# Pressure as a means of setting the density of Cs2InAuBr6 (Fm-3m)

The aim here is to find the pressure for which Cs2InAuBr6 (Fm-3m) has a density of 5.303 g/cm³, within 0.030 g/cm³, using PET-OMat-S calculations in UPET 0.3.1. Runs are limited to 0, 0.5, 1 and 2 GPa, and no intermediate settings are available.

The initial calculation at 0 GPa yields 5.010 g/cm³. So far the value is too low. It is known that pressure raises the density. The search therefore moves to 1 GPa, which gives 5.198 g/cm³.

A straight line through the last two runs reaches the target at about 1.56 GPa. The nearest available setting is 2 GPa, which gives 5.362 g/cm³. The target of 5.303 g/cm³ falls between the results obtained for 1 GPa and 2 GPa, two adjacent settings, and both miss it by more than the tolerance. The search therefore ends with 2 GPa as the closest setting, at 5.362 g/cm³. A straight line through the two results reaches the target near 1.64 GPa.